We search among 12 crystals of three elements for one with a maximum zone-centre phonon frequency without LO shift of 396.2 cm⁻¹ within 30.0 cm⁻¹, computing one candidate after the other with SevenNet-l3i5 in SevenNet. Earlier calculations give the volume per atom of each candidate, as the following table lists.

```
candidate	volume per atom (Å³)
WMoO6 (Pmm2)	14.6
Al5Sb4As (R3m)	29.0
Al6CuW (P4/mmm)	14.7
CdNi2Si (P6_3/mmc)	14.0
CrW3O12 (I4mm)	14.0
ScAuO2 (R-3m)	14.3
GdAgPb (P6_3/mmc)	25.7
ScTaO4 (Cmc2_1)	13.1
Ce3ZrO8 (P4/mmm)	13.0
Zr5CN4 (I4/mmm)	12.5
GaCuF4 (Cmmm)	12.8
Al4As3P (Amm2)	22.7
```

We let earlier results guide the choice: for crystals of three elements, the maximum zone-centre phonon frequency without LO shift is mostly lower where the volume per atom is larger.

The search begins with ScTaO4 and obtains 956.8 cm⁻¹.

The result exceeds the target. Next comes GdAgPb, whose volume per atom is larger at 25.7 Å³, and it yields 140.9 cm⁻¹.

A linear estimate from the last two results suggests a volume per atom of roughly 21.8 Å³. The closest remaining candidate is Al4As3P (22.7 Å³), which yields 390.1 cm⁻¹.

That matches the target 396.2 cm⁻¹ within the tolerance, and the search stops at this crystal after three runs.